At which biaxial strain in the (100) plane does the minimum optical phonon frequency of Sc3In2N5 (Immm) reach 102.5 cm⁻¹, give or take 0.7 cm⁻¹? Calculations with r2SCAN in the unnamed plane-wave code can answer that. Only -1.5, 0, +1.5 and +3 % are available as settings for the runs.

We start at +1.5 % and get 107.6 cm⁻¹. That lies above the target. To see which way to go, a second run is made at 0 %, and it gives 112.1 cm⁻¹. On a straight line through the last two points, the target sits at about +3.2 %. The closest setting available is +3 %, with a result of 102.5 cm⁻¹. That is within the tolerance, so the search ends here after three runs.